For Cr4AlSnC2 (P-6m2), we seek the biaxial strain in the (0001) plane giving a maximum atomic spin moment of 0.59 μB, with a tolerance of 0.01 μB, from PBEsol calculations carried out in VASP. Calculations are available only at -2.4, -1.2, 0 and +1.2 %.

A first run at 0 % returns 0.50 μB. A single run leaves the direction open, and the value is below the target. We therefore calculate at +1.2 % as well and obtain 0.59 μB. The target of 0.59 μB is thus met within the tolerance, and the search stops here.